This search covers 8 crystals that contain barium. It seeks a formation energy of −2.011 eV/atom (tolerance 0.090 eV/atom) and calculates it with PBE in GPAW for one candidate at a time.

Earlier calculations give the following mean nearest-neighbour distance for the candidates.

| candidate | mean nearest-neighbour distance (Å) |
|---|---|
| BaSrTi2O6 (Imm2) | 2.06 |
| Ba2Zr2TiPbO9 (P3m1) | 2.17 |
| BaBiO3 (C2/m) | 2.29 |
| BaSrAl4Ga4 (C2/m) | 2.80 |
| Ba2Pd4SbAsP2 (I4mm) | 2.69 |
| Ba3Ti2SnO9 (P4/mmm) | 2.18 |
| Ba3CdSb2O9 (P-3m1) | 2.21 |
| BaSnO3 (R32) | 2.22 |

Guide for crystals that contain barium, from earlier results: a larger mean nearest-neighbour distance mostly comes with a higher formation energy.

Calculated first, Ba3Ti2SnO9 has a formation energy of −2.756 eV/atom. The result falls short, so the search moves to a larger mean nearest-neighbour distance: BaSnO3 (2.22 Å) yields −1.947 eV/atom. The match to −2.011 eV/atom identifies this crystal as the one sought. Two runs were made in all.